### The biaxial strain in the (110) plane at which Al4NiCu3 (P4/mmm) reaches a chosen strain normal to the plane

At which biaxial strain in the (110) plane does Al4NiCu3 (P4/mmm) have a strain normal to the plane of -1.055 %, within 0.100 %? To find out, we run PBEsol calculations in VASP 6.6.1 at several settings. Calculations are available only at -1.5, -0.75, +0.75 and +1.5 %, so the answer has to be chosen from among these settings.

The search opens with a run at -1.5 %, which gives 1.347 %.

The result up to now is too high. It is known that a crystal that is stretched in a plane usually gets thinner across it, so the setting should be changed in that sense, and we therefore try -0.75 %, obtaining 0.549 %.

Drawing a straight line through the last two results, we expect the target near +0.76 %. We therefore run at +0.75 %, the closest available setting, and obtain -0.568 %.

A linear estimate based on the last two runs gives about +1.40 %. The nearest possible setting, +1.5 %, yields -1.078 %.

This is within the tolerance, so the search ends here after four runs.